Calculations with HSE06+D3(BJ) in the unnamed plane-wave code are used, one candidate at a time, to find which of 8 crystals of three elements reaches a maximum zone-centre phonon frequency without LO shift of 556 cm⁻¹, allowing 100 cm⁻¹.

For each candidate the mean nearest-neighbour distance is already known from earlier calculations, and these values are collected in the following table.

```
candidate	mean nearest-neighbour distance (Å)
H5C9Cl (P-1)	1.21
H3C4O (P2_1/c)	1.15
ZrHf3S8 (P-3m1)	2.53
GaInS3 (Cmc2_1)	2.32
Ga4Te3Se (Pm)	2.51
C8NCl4 (P-1)	1.45
TeH3C4 (P2_1/c)	1.24
H9C14I (Pnma)	1.17
```

For crystals of three elements, earlier calculations indicate that where the mean nearest-neighbour distance is larger, the maximum zone-centre phonon frequency without LO shift is mostly lower. This trend steers the search.

The first candidate is H5C9Cl, with a calculated maximum zone-centre phonon frequency without LO shift of 3236 cm⁻¹. As the result is too high, the search moves to a larger mean nearest-neighbour distance and takes GaInS3 (2.32 Å), which comes out at 407 cm⁻¹. Since the result lies below the target, the next candidate should have a smaller mean nearest-neighbour distance. The crystal C8NCl4, with 1.45 Å, gives 2333 cm⁻¹. The search ends here without a match. Taken together, the results so far and the rule that guided the search place the mean nearest-neighbour distance of the wanted crystal between 1.45 Å and 2.32 Å, yet none of the untried candidates falls in that range. The closest value found was that of GaInS3, at 407 cm⁻¹.